For GeS (single layer), the aim is to find the biaxial strain in its plane at which the band gap comes to 1.93 eV within 0.02 eV. Calculations with r2SCAN, carried out in VASP 6.6.1, settle the matter. The calculations, however, can be carried out only at the settings -2.4, -1.2, 0, +1.2 and +2.4 %, and the answer must therefore be sought among these values.

At 0 %, the starting point, the result is 2.04 eV.

As the result is too high and one run is not enough to tell the direction, we try +2.4 % next, which gives 2.17 eV.

On a linear estimate based on the last two runs the target lies at roughly -2.0 %. Of the settings available, -2.4 % comes closest, and there the result is 1.83 eV.

Drawing a straight line through the last two points, one expects the target near -1.0 %. The run at -1.2 %, the nearest setting to this, yields 1.94 eV.

That is close enough to 1.93 eV, so no further run is needed.